For Mg3Zn2O5 (C2/m), which biaxial strain in the (001) plane gives a volume per atom of 9.736 Å³, within 0.020 Å³? We answer this with calculations in VASP, using PBE. The choice of settings is limited to -1.6, -0.8, 0, +0.8 and +1.6 %, and no further values can be calculated.

A first calculation at 0 % yields 9.832 Å³. As things stand the result is too high. We know that stretching a crystal usually gives it more volume, and this points towards -1.6 %. That setting gives 9.641 Å³. A straight line through the last two runs reaches the target at about -0.80 %. The nearest available setting is -0.8 %, which gives 9.736 Å³. The value lies inside the tolerance, so the search finishes with three runs.